This section determines the strain along [1-100] under uniaxial stress at which the mean nearest-neighbour distance of MgZnO2 (P-6m2) reaches 2.0154 Å, within 0.0008 Å. The answer is obtained from PBEsol calculations in GPAW 26.7.0. The available runs are restricted to the settings -2, -1, 0, +1 and +2 %.

Starting at 0 %, the calculation returns 2.0071 Å. The last value was too low. Because stretching a crystal usually moves its atoms apart, the search continued at +1 %, where the value is 2.0110 Å. A linear estimate from the last two runs places the target near +2.1 %. The closest setting available, +2 %, yields 2.0153 Å. The result agrees with the target of 2.0154 Å within the tolerance, so no further run is needed.

The runs described above are listed below in the order in which they were performed.

```
strain (%)  mean nearest-neighbour distance (Å)
0                                        2.0071
1                                        2.0110
2                                        2.0153
```